Among crystals of space group I-4, a crystal with the wanted elastic constant C33

Which of 10 crystals of space group I-4 has an elastic constant C33 of 60 GPa, within 2 GPa? To answer this, we run PBEsol calculations in SIESTA, one candidate at a time.

Earlier calculations supply the formation energy for all candidates, and I list them here.

\begin{tabular}{lr}
\hline
candidate & formation energy (eV/atom) \\
\hline
BiPS4 & -0.36 \\
ZnCdCl4 & -1.12 \\
HfTiS4 & -1.23 \\
AlCdCuHgSe4 & -0.50 \\
AlGaAg2Te4 & -0.20 \\
TiSnS4 & -0.74 \\
AlPSe4 & -0.36 \\
NiCu2PbS4 & -0.27 \\
VBS4 & -0.50 \\
AlPS4 & -0.64 \\
\hline
\end{tabular}

For crystals of space group I-4, earlier results link a higher formation energy to a higher elastic constant C33 in most cases, and this guides the choice.

1. Our first calculation treats AlPS4 and gives an elastic constant C33 of 44 GPa.
2. Since the last value is too low, the next candidate is AlPSe4, with a higher formation energy of −0.36 eV/atom. We obtain 38 GPa.
3. The rule of thumb fails for AlPSe4, whose result lies further from the target. Clearly the formation energy does not tell the whole story, and the search goes on. To raise the result, we look for a crystal with a higher formation energy. AlGaAg2Te4, at −0.20 eV/atom, gives 61 GPa.

The search stops here, after three runs, because this crystal meets the target closely enough.